Sc2AlN3 (P-3m1): setting the transverse strain by changing the strain along [0001] under uniaxial stress

For Sc2AlN3 (P-3m1), the strain along [0001] under uniaxial stress is changed until the transverse strain is 0.275 %, within 0.030 %. All runs are done with PBEsol in SIESTA. Only the values -1.6, -0.8, +0.8 and +1.6 % can be sampled in the calculations.

At -0.8 %, the first run gives 0.141 %. The last value was too low. It is known that a crystal that is stretched in one direction usually shrinks across it. This points to -1.6 % as the next setting. The run gave 0.285 %. This result lies close enough to the target of 0.275 %. The search stops after two runs. Interpolation between the runs gives about -1.544 % for a value of exactly 0.275 %.